The task: among 15 crystals that contain iodine, find one with a formation energy of −1.2495 eV/atom, within 0.0600 eV/atom. Each candidate is calculated in turn with AM05 in SIESTA. Below is the volume per atom of each candidate, taken from earlier calculations.

```
candidate,structure,volume per atom (Å³)
CsPbI3,Cmcm,44.92
RbCaIBr2,Pmma,38.79
CsSnI2Cl,Pmmm,42.39
Pb4IBr7,Cm,38.52
RbIO4,F-43m,25.30
RbNaHI,P4mm,34.69
K4H3I,Pm-3m,33.19
AgPbI3,Cmcm,34.94
TlPbI3,Cmcm,40.54
CsGeI3,cubic perovskite,41.14
Cs4I3Br,Im-3m,46.38
KBaI2Br,P4/mmm,55.15
K4ICl3,Pm-3m,36.29
CsSnI3,cubic perovskite,47.29
Sr4IBr7,Cm,39.50
```

The choice is guided by earlier results. In crystals that contain iodine, a larger volume per atom mostly comes with a lower formation energy.

We start with K4H3I. The result is −0.5088 eV/atom.

Too high. We move to a larger volume per atom and pick CsSnI2Cl (42.39 Å³). The result is −1.2864 eV/atom.

Close enough. This is the crystal with a result near −1.2495 eV/atom, and no more candidates are needed.